I sought the pressure at which the mean nearest-neighbour distance of BaLiF3 (cubic perovskite) comes to 2.1163 Å with a tolerance of 0.0030 Å, running rev-vdW-DF2 calculations in Quantum ESPRESSO at several settings. Calculations are available only at the following settings: 0, 2, 4, 6 and 8 GPa.

The first run, at 0 GPa, gives 2.1647 Å. It is known that pressure usually brings the atoms closer together. With the current value too high, this points me towards 2 GPa, where the result is 2.1468 Å. A straight line through the last two runs reaches the target at about 5.4 GPa. The nearest available setting is 6 GPa, and there I obtain 2.1162 Å. With this result inside the tolerance, no further runs are needed. The search took three runs.